The task is to find a crystal with a density of 5.32 g/cm³, within 0.20 g/cm³. There are 12 crystals of space group Pm to choose from. We calculate them one by one with PBEsol in SIESTA 5.4.2. Each candidate's mean atomic mass is known in advance. It is listed below.

| candidate | mean atomic mass (u) |
|---|---|
| AlGaIn2N4 | 48 |
| Pb8Te3Se3S2 | 146 |
| SiGe5Sb8 | 98 |
| SnPbTeSe | 133 |
| MgZn2CdS4 | 49 |
| GaIn3P4 | 67 |
| ScAl3N4 | 23 |
| ScAl4Ga2InP8 | 41 |
| AlGaIn2Se4 | 80 |
| Li8H6BrClO6 | 12 |
| AlGaIn2Sb4 | 102 |
| HfVNiPt5Si8 | 93 |

We choose the next candidate with a rule from earlier results. For crystals of space group Pm, the density is mostly higher when the mean atomic mass is higher.

The first candidate is Pb8Te3Se3S2. Its density comes out as 6.67 g/cm³. This lies above the target. So we move to a lower mean atomic mass. AlGaIn2Sb4 has 102 u and gives 5.27 g/cm³. The result is close enough to 5.32 g/cm³, and the search stops here.